Using GPAW with PBEsol+D3(BJ), I determine which of 14 crystals of space group Cm that contain selenium has a band gap of 0.652 eV, to within 0.040 eV, by calculating one candidate after another. Before these calculations, I had relaxed the crystal structures with PBE+D3(BJ). For every candidate I already have the mean atomic mass:

```
candidate      mean atomic mass (u)
In2Bi2Te3Se3                    127
In6Se5S                          93
Ga3Te2Se                         91
Al3In3Se4S2                      67
Bi2Sb2Te2Se3S                   119
Al3Se2S                          45
BiSbSe3                         114
GaIn3TeSe3                       97
GaIn3Se4                         91
Ga3Se2S                          67
In6Te2Se3S                      101
In6Te3Se2S                      105
BiSbTe2Se                       133
In6Te4SeS                       109
```

Among crystals of space group Cm that contain selenium, a higher mean atomic mass has mostly gone with a smaller band gap in earlier results. I let this guide my choice.

The first candidate is Al3In3Se4S2, which gives 1.029 eV. Since the result exceeds the target, I choose In6Se5S, with a higher mean atomic mass of 93 u. It yields 0.554 eV. The last value is too low. I continue with Ga3Te2Se, whose mean atomic mass of 91 u is lower, and get 0.666 eV. With this crystal the target is met, and I end the search after three runs.